Which of 14 crystals that contain sulfur has a band gap of 1.30 eV, to within 0.10 eV? To answer this, candidates are calculated one after another with LDA in FLEUR. The calculations were performed on structures that had been relaxed with PBEsol beforehand.

Known values of the mean atomic mass are listed for each candidate in the table below.

| candidate | structure | mean atomic mass (u) |
|---|---|---|
| HgS | wurtzite | 116 |
| La2SO2 | P-3m1 | 68 |
| K4SnS4 | P-43m | 45 |
| ZnCdSeS | R3m | 72 |
| MgZn3Se2S2 | P3m1 | 55 |
| Mg3ZnS4 | C2/m | 33 |
| BaSn2PbS4 | C2/m | 89 |
| HgSnTeS | P4/mmm | 120 |
| K2BaS2 | P-3m1 | 56 |
| LaTi2S4I | P4/mmm | 61 |
| Be2GaCuS4 | I-42m | 35 |
| LaNi2PbS6 | Fm-3m | 66 |
| TaCu3S4 | P-43m | 62 |
| BaAg2S2 | P-3m1 | 83 |

The choice of candidates is guided by earlier results for crystals that contain sulfur, in which a higher mean atomic mass mostly accompanies a smaller band gap.

1. LaTi2S4I is calculated first. Its band gap is 0.00 eV.
2. As the result falls short of the target, the next candidate should have a lower mean atomic mass. Mg3ZnS4, at 33 u, is chosen and yields 1.53 eV.
3. A linear estimate from the two latest results gives a mean atomic mass of approximately 37 u. Of the candidates not yet calculated, Be2GaCuS4 lies nearest at 35 u, and it yields 2.06 eV.
4. Contrary to expectation, the result for Be2GaCuS4 moves away from the target. Since the mean atomic mass does not account for everything, the search is continued. Since the result is too high, the search moves to a higher mean atomic mass. The candidate MgZn3Se2S2, whose mean atomic mass is 55 u, gives 1.36 eV.

This crystal therefore meets the target of 1.30 eV, and the search concludes after four runs.